At which biaxial strain in the (001) plane does the minimum optical phonon frequency of ThB6 (Pm-3m) reach 182.1 cm⁻¹, within 0.7 cm⁻¹? This is answered here by calculations with r2SCAN in the unnamed plane-wave code. For reference, the available settings are -1.6, -0.8, 0, +0.8 and +1.6 %, and no others.

We begin at -0.8 %, which gives 183.9 cm⁻¹. With the value too high and only one point so far, we add a run at -1.6 %, which gives 187.5 cm⁻¹. The value moved away from the target. We therefore turn to 0 %, on the other side, which gives 180.4 cm⁻¹. No setting meets the target of 182.1 cm⁻¹. The neighbouring settings -0.8 % and 0 % give results on either side of it, and both fall outside the tolerance. Of these, 0 % comes closest at 180.4 cm⁻¹. Interpolating linearly, the target would be reached at about -0.39 %.

The following table gathers these runs in the sequence in which they were performed.

| strain (%) | min. optical phonon at Γ (cm⁻¹) |
|---|---|
| -0.8 | 183.9 |
| -1.6 | 187.5 |
| 0 | 180.4 |